Setting the band gap of MgZnO2 (Pmn2_1) by adjusting the thickness of a film with (100) faces

Using PW91 in SIESTA 5.4.2, I searched for the thickness of a film with (100) faces at which MgZnO2 (Pmn2_1) has a band gap of 2.27 eV, within 0.01 eV. Before these runs, all structures were relaxed with PBEsol. Runs were only possible at 4.9, 6.5, 8.2 and 9.8 Å, so the answer is limited to those points.

At 6.5 Å, the first calculation comes out at 2.40 eV.

To see which way to go from a value that is too high, a second run at 9.8 Å is needed. It gives 2.27 eV. With that, the target is met within tolerance and no further runs are needed.